### Which of the sheets that contain vanadium has the maximum atomic spin moment we want

Among 12 sheets that contain vanadium, we want the one that reaches a maximum atomic spin moment of 0.822 μB, within 0.040 μB. We compute the maximum atomic spin moment with PBEsol in the unnamed plane-wave code, one crystal after another. Here is the density of states near the Fermi level for each candidate, taken from earlier calculations.

| candidate | DOS within 0.2 eV of the Fermi level (states/eV per atom) |
|---|---|
| VWTe4 | 0.6 |
| VW2Se3S3 | 0.4 |
| VMoO5 | 0.2 |
| ZrVS4 | 0.5 |
| HfVS4 | 0.5 |
| VPd5Br2 | 0.8 |
| VBiSb2Br2 | 0.6 |
| HfTiVS6 | 0.5 |
| ZrTiVS6 | 0.5 |
| VClO | 0.8 |
| ZrVTeSe3 | 0.6 |
| VBrO | 0.8 |

Among sheets that contain vanadium, a higher density of states near the Fermi level mostly goes with a larger maximum atomic spin moment, judging by earlier results. That guides our choice here.

The first candidate is VPd5Br2, which gives 0.950 μB. The result is above the target, so we go for a lower density of states near the Fermi level. With VBiSb2Br2, at 0.6 states/eV per atom, we get 0.821 μB. That is the one we want, so we stop the search after two runs.